**Finding the thickness of a film with (010) faces at which ZnCdHgTe3 (Imm2) reaches a target minimum direct gap**

For ZnCdHgTe3 (Imm2), the thickness of a film with (010) faces is sought at which the minimum direct gap comes to 0.9 eV, with a tolerance of 0.1 eV. Each run is a PBE calculation in GPAW 26.7.0. Calculations are available only at 4.6, 6.9, 9.2 and 11.4 Å.

The search starts at 6.9 Å, where the result is 1.2 eV. The value exceeds the target, but one run alone does not reveal the direction to go. A second run at 9.2 Å gives 1.1 eV.

The direction was right, but the step fell short, so the search proceeds to 11.4 Å. The result is 0.9 eV. This lies within the tolerance, and the search ends after three runs.